## Which of the point defects in crystals that contain sulfur has the wanted change in volume per atom

Using PET-OMat-S+D3(BJ) in UPET, candidates from 11 point defects in crystals that contain sulfur are calculated one after the other until one has a change in volume per atom within 0.1 % of -0.9 %.

Distances to the site's neighbours for each candidate, from earlier calculations:

| candidate | crystal structure | defect | mean distance to neighbours (Å) |
|---|---|---|---|
| In2SeS | P-6m2 | I-doped, cell of 32 atoms | 2.9436 |
| Sb2S3 | C2/m | Br-doped, cell of 30 atoms | 2.9332 |
| W3MoS8 | Pmm2 | 12.5% P | 2.4470 |
| Cd2SeS | R3m | 14.3% As, −3% biaxial strain in the (0001) plane | 2.5448 |
| Hf4SeS7 | P3m1 | As-doped, cell of 36 atoms | 2.6230 |
| HfSnSe3S | P3m1 | Br-doped, cell of 24 atoms | 2.8858 |
| Sn4SeS7 | Pm | Sb-doped, cell of 24 atoms | 2.6552 |
| W2Mo2Se7S | Cm | 25% V | 2.4778 |
| Hf2Sn2Se5S3 | Pm | Te-doped, cell of 24 atoms | 2.8872 |
| ZrSnS4 | P3m1 | N-doped, cell of 36 atoms | 2.1965 |
| ZrSnSeS3 | P3m1 | I-doped, cell of 24 atoms | 2.9508 |

Among point defects in crystals that contain sulfur, a larger distance to the site's neighbours has mostly gone with a larger change in volume per atom in earlier results, so the choice is made with that in mind.

1. Br-doped Sb2S3 is calculated first and gives 3.0 %.
2. Too high. Next is N-doped ZrSnS4, which has a smaller distance to the site's neighbours (2.1965 Å), giving -1.0 %.

This is the crystal we were looking for, so the search stops here.